**Finding a crystal with a given bulk modulus among crystals of four elements**

The search ran over 12 crystals of four elements, looking for a bulk modulus of 20 GPa within 5 GPa. Candidates were calculated one after another with PBEsol in VASP 6.6.1.

The table below gave the mean nearest-neighbour distance for every candidate, taken from earlier calculations.

```
candidate           mean nearest-neighbour distance (Å)
HfTaAlC (P-6m2)                                   2.375
MgSnPbSe3 (P3m1)                                  2.882
Zn4Te2SeS (Amm2)                                  2.442
Zn2CdTeS2 (P3m1)                                  2.430
Ga4Sb2AsP (I-42m)                                 2.466
SrTi2SnO6 (P4/mmm)                                2.109
LiMgPdSb (F-43m)                                  2.802
Al2In3SbAs4 (Cm)                                  2.550
Zn3HgSe2S2 (P3m1)                                 2.402
K2HgSnTe4 (I-42m)                                 3.000
ThHfSi2O8 (I-4m2)                                 1.742
Mg6WTeO12 (R-3)                                   1.953
```

For crystals of four elements, earlier results suggested that when the mean nearest-neighbour distance was larger, the bulk modulus was mostly lower. That steered the choice.

1. First up was Zn4Te2SeS. Its bulk modulus was 59 GPa.
2. That was too high, so the next crystal had a larger mean nearest-neighbour distance. It was LiMgPdSb, with 2.802 Å, and it gave 81 GPa.
3. The result for LiMgPdSb moved away from the target, against the rule of thumb, so mean nearest-neighbour distance was not all that mattered. We went on with the search. With the result above the target, we chose K2HgSnTe4, which had a larger mean nearest-neighbour distance at 3.000 Å, and got 19 GPa.

So this was the crystal we had been looking for.